# A target density of states near the Fermi level among crystals that contain strontium

Search among 10 crystals that contain strontium for a density of states near the Fermi level of 1.222 states/eV per atom, within 0.030 states/eV per atom. Each candidate is calculated separately with r2SCAN, using VASP.

From earlier calculations, the volume per atom of every candidate is known. The values are:

<table>
<tr><th>candidate</th><th>structure</th><th>volume per atom (Å³)</th></tr>
<tr><td>SrPt2BiP</td><td>I4mm</td><td>22.248</td></tr>
<tr><td>SrAl2Ga2</td><td>P-3m1</td><td>23.977</td></tr>
<tr><td>SrIr2PbO6</td><td>P-6m2</td><td>13.684</td></tr>
<tr><td>SrNbAl2O6</td><td>R32</td><td>10.184</td></tr>
<tr><td>SrRuO3</td><td>Imma</td><td>12.192</td></tr>
<tr><td>SrPd2O6</td><td>P-31m</td><td>13.873</td></tr>
<tr><td>BaSrTa2O6</td><td>P4/mmm</td><td>13.448</td></tr>
<tr><td>Cs3Sr</td><td>Cu3Au type</td><td>98.001</td></tr>
<tr><td>Sr2RuSnO6</td><td>Fm-3m</td><td>12.874</td></tr>
<tr><td>Sr2VInO6</td><td>P4/mmm</td><td>12.872</td></tr>
</table>

Within crystals that contain strontium, earlier results show that candidates with a larger volume per atom mostly have a higher density of states near the Fermi level. The next candidate is chosen accordingly. For Sr2RuSnO6, the first candidate, the calculated density of states near the Fermi level is 0.427 states/eV per atom. The value is below the target. The next candidate, Cs3Sr, has a larger volume per atom of 98.001 Å³ and yields 1.211 states/eV per atom. The tolerance is met, and the search ends with this crystal.